**Share of Ga replaced by Al at which Ga3InO6 (Cm) attains the wanted lattice parameter c**

At which share of Ga replaced by Al does the lattice parameter c of Ga3InO6 (Cm) come to 6.0111 Å, within 0.0060 Å? This is answered by PBE calculations carried out in VASP. Runs are restricted to 0, 16.7, 66.7, 83.3 and 100 %, and no other settings can be used.

A first run is made at 83.3 %, giving 5.8758 Å. Since the result is too low and one run does not show the direction, 100 % is tried next. The result is 5.8650 Å. The last step went the wrong way, so 66.7 %, on the other side, is tried next. It gives 5.8903 Å.

The last step went the right way but not far enough, so 16.7 % is tried next. It gives 5.9954 Å. Continuing in the same direction, a run at 0 % gives 6.0096 Å. The target of 6.0111 Å is thus met within the tolerance, and the search is concluded after five runs.

A complete list of the runs, in chronological order, is given below.

```
share replaced (%),c (Å)
83.3,5.8758
100,5.8650
66.7,5.8903
16.7,5.9954
0,6.0096
```